We look among 12 sheets that contain iodine for one with an ionisation energy of 6.023 eV, within 0.060 eV. Each candidate is calculated separately with PBE in GPAW. Before starting, it helps to collect what earlier calculations tell us about the band gap of each candidate:

```
candidate  band gap (eV)
SnI2               2.041
ZrHfI2N2           0.858
NiI2               0.415
SbI3               2.225
YBiI6              3.007
MgSnI4Br2          1.270
BiI3               2.574
AsI3               2.245
VIBrO              0.748
AuI                2.154
MgI2               3.671
PI3                2.046
```

For sheets that contain iodine, earlier results suggest a simple rule: a larger band gap usually means a higher ionisation energy. We let this rule steer the search.

We start with YBiI6 and obtain 6.611 eV. The value exceeds the target, so SnI2, with a smaller band gap of 2.041 eV, comes next and gives 6.000 eV. That makes it the crystal we set out to find.